The task is to find the share of Hf replaced by Ti at which ZrHf3O8 (I-42m) has a band gap of 2.727 eV, to within 0.100 eV. The calculations use PBE in CP2K. The data set covers the settings 0, 33.3, 66.7 and 100 % and no others.

Run one is made at 33.3 %. It gives 3.321 eV. Too high so far. A second point is needed to see the direction, and the run at 66.7 % gives 3.131 eV. Since the last step helped but fell short, we move further, to 100 %, where the value is 2.476 eV. For this case no setting is good enough. The target of 2.727 eV lies between the results for 66.7 % and 100 %, neighbours in the list of settings, and both miss it by more than the tolerance. 100 % comes closest, at 2.476 eV, and a straight line through the two results meets the target at about 87 %.

For reference, the runs described in this section are listed below in the order they were performed.

```
share replaced (%),band gap (eV)
33.3,3.321
66.7,3.131
100,2.476
```